## Finding the biaxial strain in the (100) plane at which AuSn8Sb (C222) reaches the wanted density

The task was to find, by calculation with PBE in the unnamed code, the biaxial strain in the (100) plane at which AuSn8Sb (C222) has a density of 7.33 g/cm³ within 0.02 g/cm³. I should say that runs are possible at 0, +1.5, +3 and +4.5 % and at nothing in between.

The first run, at 0 %, gave 7.44 g/cm³. Up to now the value is too high. It is known that stretching a crystal usually lowers its density. Following that, the search moves on to +1.5 %, where the result is 7.34 g/cm³. That meets the target within the tolerance, so there was no need to go further. In all, the search used two runs.